Which of 11 crystals of space group I4/mmm has an elastic constant C12 of 214 GPa, within 7 GPa? The elastic constant C12 is calculated for one candidate at a time. The calculations use MACE-MPA-0 in MACE. Earlier calculations give the mean nearest-neighbour distance of each candidate. The table lists them.

| candidate | mean nearest-neighbour distance (Å) |
|---|---|
| HfCr2CN2 | 2.0581 |
| Ti3Ru2 | 2.6482 |
| VCo3 | 2.4881 |
| Zr2Hf3N5 | 2.2439 |
| TaPd3 | 2.7830 |
| Ni3Ru4 | 2.5904 |
| Al3Ru4Mo | 2.6149 |
| FeCo4 | 2.4721 |
| TaV4C5 | 2.0490 |
| SrMnSn2 | 3.0023 |
| La2NiS4 | 2.6221 |

Among crystals of space group I4/mmm, a larger mean nearest-neighbour distance mostly goes with a lower elastic constant C12. Earlier results show this. We use it to pick the next candidate. The search begins with TaV4C5. The elastic constant C12 is 258 GPa. That is too high. So the next crystal should have a larger mean nearest-neighbour distance. The choice is Zr2Hf3N5, with a mean nearest-neighbour distance of 2.2439 Å. It gives 218 GPa. That is close enough to 214 GPa. So this crystal is the answer. It took two runs.